# Search for the strain along [0001] under uniaxial stress that gives CdHgTeSe (R3m) a target mean nearest-neighbour distance

At which strain along [0001] under uniaxial stress does CdHgTeSe (R3m) have a mean nearest-neighbour distance of 2.6783 Å? A deviation of up to 0.0005 Å is accepted. The search uses PBEsol calculations run in the unnamed plane-wave code. The set of accessible settings is limited to -1, -0.5, 0, +0.5 and +1 %.

The search starts at 0 %. The result is 2.6825 Å. Status: the value is too high. Known relation: stretching a crystal usually moves its atoms apart. Next setting: -0.5 %. Result: 2.6803 Å.

A straight line through the last two runs reaches the target at about -0.95 %. The nearest available setting is -1 %. It gives 2.6781 Å. The tolerance is met. The search concludes with three runs in total.

Below, the runs are listed in the order in which they were carried out.

| strain (%) | mean nearest-neighbour distance (Å) |
|---|---|
| 0 | 2.6825 |
| -0.5 | 2.6803 |
| -1 | 2.6781 |